Finding the strain along [0001] under uniaxial stress at which Ru4Si3Ge (R3) reaches a target uniaxial stress

Goal: find the strain along [0001] under uniaxial stress that gives Ru4Si3Ge (R3) a uniaxial stress of -4.567 GPa, to within 0.500 GPa. Method: PBE in VASP 6.6.1. Runs are possible only at -1.5, -0.75, +0.75 and +1.5 %.

The search begins at +0.75 %, where the value is 2.268 GPa.
The current result is too high. We know that more stretching needs more tensile stress. So we move to -1.5 %. The result there is -4.791 GPa.
The target of -4.567 GPa is met at -1.5 %, with -4.791 GPa.